### Looking through crystals of space group P6_3/mmc for a given Fermi velocity

The goal is a Fermi velocity of 4.866 ×10⁵ m/s, within 0.300 ×10⁵ m/s, found among 10 crystals of space group P6_3/mmc. The Fermi velocity of each candidate is calculated in turn with PW91 in FLEUR. The crystal structures were relaxed beforehand with PBEsol.

The candidates and their known mean atomic mass are as follows.

```
candidate	mean atomic mass (u)
Cu	63.55
NbC	52.46
TaC	96.48
Au	196.97
InC	63.42
FeGe	64.24
AlC	19.50
Ni	58.69
In	114.82
Co	58.93
```

We can use a trend seen before in crystals of space group P6_3/mmc: a higher mean atomic mass mostly comes with a higher Fermi velocity. It points to the next candidate.

We start with In and get 10.456 ×10⁵ m/s. That is above the target. A crystal with a lower mean atomic mass should help, so NbC (52.46 u) is next, giving 5.889 ×10⁵ m/s. Drawing a straight line through the last two results, the target should lie near a mean atomic mass of 38.49 u. The closest remaining candidate is AlC (19.50 u), which gave 4.812 ×10⁵ m/s. That matches 4.866 ×10⁵ m/s within the tolerance, so this is our crystal.